Our goal is a crystal with a density of states near the Fermi level of 0.10 states/eV per atom, allowing 0.02 states/eV per atom either way. There are 11 crystals that contain antimony to choose from, and each calculation, done with PBEsol in Elk, covers one of them. All crystal structures were first relaxed with r2SCAN, and the calculations were then done on those structures. Each candidate's mean atomic mass is known in advance and listed here.

| candidate | mean atomic mass (u) |
|---|---|
| YSb (rock salt) | 105.33 |
| SnSb (rock salt) | 120.23 |
| SnSb (P6/mmm) | 120.23 |
| GaInSb2 (R-3m) | 107.02 |
| SbAs (R3m) | 98.34 |
| InSb (C2/m) | 118.29 |
| InBSbN (P3m1) | 65.35 |
| TaSiSb (P4/nmm) | 110.27 |
| Ag3Sb (Pmm2) | 111.34 |
| Ga2SbP (R3m) | 73.05 |
| InSb (rock salt) | 118.29 |

To choose the next candidate, we use a trend from earlier results for crystals that contain antimony: where the mean atomic mass is higher, the density of states near the Fermi level is mostly higher too.

As a first try we take TaSiSb. The calculated density of states near the Fermi level is 0.23 states/eV per atom. Since the result exceeds the target, the next candidate has a lower mean atomic mass. This is SbAs (98.34 u), which gives 0.09 states/eV per atom. So this crystal is the one we were looking for.